Which of 11 crystals that contain lithium has a density of states near the Fermi level of 0.41 states/eV per atom, within 0.02 states/eV per atom? We calculate the density of states near the Fermi level for one candidate at a time. Each run uses LDA in FLEUR. The structures used here come from an earlier relaxation with r2SCAN. Each candidate comes with a known mean atomic mass. Here are the values.

| candidate | structure | mean atomic mass (u) |
|---|---|---|
| LiAuSb | P4/nmm | 108.56 |
| LiScAuSn | F-43m | 91.89 |
| LiCu5 | P6/mmm | 54.11 |
| LiIn | CsCl type | 60.88 |
| Li4PbP2 | R-3m | 42.42 |
| LiInGe | half-Heusler | 64.80 |
| LiScGe | P6_3mc | 41.51 |
| LiLu2Pt | Heusler | 137.99 |
| LiSc2Pt | Heusler | 72.98 |
| LiGa2Ir | Heusler | 84.65 |
| Li4NiHg2Sn | R3m | 75.79 |

For crystals that contain lithium, earlier results link two properties. A higher mean atomic mass mostly comes with a higher density of states near the Fermi level. We pick candidates with this in mind.

The first candidate is LiCu5. Its density of states near the Fermi level comes out as 0.30 states/eV per atom.

The result is below the target. The next candidate should have a higher mean atomic mass. We take LiInGe, whose mean atomic mass is 64.80 u. It gives 0.05 states/eV per atom.

The result for LiInGe moved away from the target. This goes against the rule of thumb. So the mean atomic mass is not all that counts. We continue the search. We are below the target. Next is LiScAuSn, with a higher mean atomic mass of 91.89 u. Its result is 0.57 states/eV per atom.

The last two results give a linear estimate. The target should lie at a mean atomic mass of about 83.55 u. Among those left, LiGa2Ir is closest at 84.65 u. It yields 0.40 states/eV per atom.

The result is close enough to the target. This crystal is the answer.